The runs below search 9 films that contain gallium for one with an ionisation energy of 5.299 eV, within 0.050 eV. Candidates are taken in turn, and each is calculated with LDA in Quantum ESPRESSO 7.5.

For each candidate, the band gap is already available from earlier calculations and is collected in the table that follows.

| candidate | crystal structure | film | band gap (eV) |
|---|---|---|---|
| Al2Ga3As2P3(11-20) | R3m | 7.8 Å | 1.05 |
| GaSb(110) | zinc blende | 4.3 Å | 0.87 |
| MgGaInO4(11-20) | R3m | 6.6 Å | 1.92 |
| Al2Ga3N5(110) | – | 8 Å, Al at the surface | 1.65 |
| GaAl3As4(11-20) | R3m | 8.0 Å | 1.00 |
| Al2GaInO6(10-10) | P-3m1 | 5.4 Å | 1.77 |
| Ga2O3(100) | C2/m | 17.7 Å | 2.39 |
| AlGa2P3(11-20) | P3m1 | 7.7 Å | 1.13 |
| Ga3B2N5(110) | – | 8 Å, B at the surface | 1.31 |

For films that contain gallium, earlier results show that the band gap and the ionisation energy mostly rise together, with a larger band gap usually meaning a higher ionisation energy. This pattern guided which candidates were tried. The search begins with AlGa2P3(11-20), and the calculation gives 5.651 eV. That result is too high, so the next candidate is a crystal with a smaller band gap: GaSb(110), whose band gap is 0.87 eV. It gives 4.981 eV. According to a linear estimate based on the last two results, a band gap of about 0.99 eV should meet the target. Of the remaining candidates, GaAl3As4(11-20) lies closest at 1.00 eV, and the calculation returns 5.443 eV. The search ended after three runs without a match. Taken together, the results so far and the rule that guided the search point to a crystal with a band gap between 0.87 eV and 1.00 eV, but none of the untried candidates falls in that range. The closest result was that of GaAl3As4(11-20), at 5.443 eV.